At what pressure does Sc3InN4 (C2/m) reach a volume per atom of 11.83 Å³, to within 0.02 Å³? To find out, we run PBE calculations in VASP at several settings. Calculations are possible at 0, 1.5, 3, 4.5 and 6 GPa, and at no other settings.

We start at 3 GPa and get 11.73 Å³. So far the value is too low, and pressure lowers the volume per atom. That points to 1.5 GPa as the next setting, and it gives 11.82 Å³. Since the value is within the tolerance, the workflow stops at this point.